We want the share of O replaced by S at which SrSnO3 (Imma) has a distance to the site's neighbours of 2.365 Å. A deviation of up to 0.003 Å is acceptable. The calculations use HSE06 in the unnamed code. The calculations are limited to the settings 0, 2.78, 4.17 and 16.67 %.

The first run is at 16.67 %. It gives 2.479 Å. The first setting lies at the end of the range. Its value is too high. So the search continues on the one side that is left, with 2.78 %. This gives 2.358 Å.

A straight line through the last two runs reaches the target at about 3.6 %. The nearest available setting is 4.17 %. It gives 2.366 Å. The tolerance is met. The search took three runs.